Which of 8 crystals of space group I4/mmm has an effective electron mass of 0.470 mₑ, within 0.007 mₑ? I calculate the effective electron mass with LDA in SIESTA 5.4.2, one candidate at a time. I took the structures from an earlier relaxation with PBEsol.

I list below the known band gap of the candidates, as obtained in earlier calculations.

```
candidate      band gap (eV)
Ba3In2O6                 0.9
Ba2SrCaZr4O12            3.1
Hf2Pb3S7                 0.3
K3Ca2Cl7                 4.5
Ba2SnO4                  2.6
Cs3Ca2Cl7                5.0
Rb3Ca2Cl7                4.7
Na3Ca2Cl7                3.4
```

The choice follows what earlier results show for crystals of space group I4/mmm, namely that the effective electron mass tends to rise with the band gap. I start with Na3Ca2Cl7, which gives 0.515 mₑ. Above the target. A crystal with a smaller band gap comes next, Ba2SnO4 with 2.6 eV, giving 0.384 mₑ. A linear estimate from the last two results gives a band gap of roughly 3.1 eV. The closest remaining candidate is Ba2SrCaZr4O12 (3.1 eV), which yields 0.474 mₑ. With this crystal the search is complete after three runs.